At which biaxial strain in the (10-10) plane does the strain normal to the plane of CdZnS2 (P3m1) reach −1.155 %, within 0.200 %? We answer this with PBE calculations in VASP. Only the settings -2.4, -1.2, +1.2 and +2.4 % are admissible for the calculations.

We start at +2.4 % and obtain −2.164 %. The value obtained so far is too low. It is known that a crystal that is stretched in a plane usually gets thinner across it, so the search moves to −1.2 % and obtains 1.170 %. The last two results, joined by a straight line, meet the target at roughly +1.3 %. At +1.2 %, the nearest setting, the calculation yields −1.113 %. This value falls inside the tolerance, which concludes the search.